**Identifying a crystal with the target effective hole mass among single layers**

We search 9 single layers for an effective hole mass of 0.469 mₑ, within 0.040 mₑ, with one PBE calculation in Quantum ESPRESSO 7.5 per candidate. Previously calculated band gaps of the candidates are given in the table below.

| candidate | band gap (eV) |
|---|---|
| In2NCl | 0.93 |
| NiI2 | 0.34 |
| HfTiS4 | 0.49 |
| Ga2NCl | 2.17 |
| Al2NCl | 2.48 |
| Bi2TeSeS | 1.20 |
| GaN | 2.17 |
| Zr2SeS3 | 0.82 |
| Pb2SO | 1.29 |

The choice uses the trend found earlier for single layers: a larger band gap mostly comes with a larger effective hole mass.

First, GaN is calculated, giving 1.234 mₑ. Too high. The next candidate has a smaller band gap: HfTiS4, at 0.49 eV, gives 0.200 mₑ. Linearly, the last two results point to a band gap of about 0.93 eV. Among the remaining candidates, In2NCl (0.93 eV) is closest. It gives 0.206 mₑ. Being too low, the result calls for a larger band gap. Pb2SO, with 1.29 eV, gives 0.461 mₑ. This result is within tolerance of the target, so this is the crystal sought.